Target work function of TiSi2 (Cmcm): scan over thickness of a film with (001) faces

The task was to find the thickness of a film with (001) faces at which the work function of TiSi2 (Cmcm) reached 4.444 eV, within 0.003 eV. This was answered with calculations using PBE in CP2K 2026.2. The available settings were 3.6, 5.4, 7.2 and 8.9 Å, and no runs were made at other values.

Starting at 8.9 Å, the calculation returned 4.528 eV. The opening run sat at one end of the range of settings, and its result was too high. That left settings on one side only, and the run at 5.4 Å that followed gave 4.439 eV. The target lay between the results at 5.4 Å and 8.9 Å, so the next run was made at 7.2 Å, between the two. It gave 4.446 eV. This was close enough to the target, and we stopped the search at that point.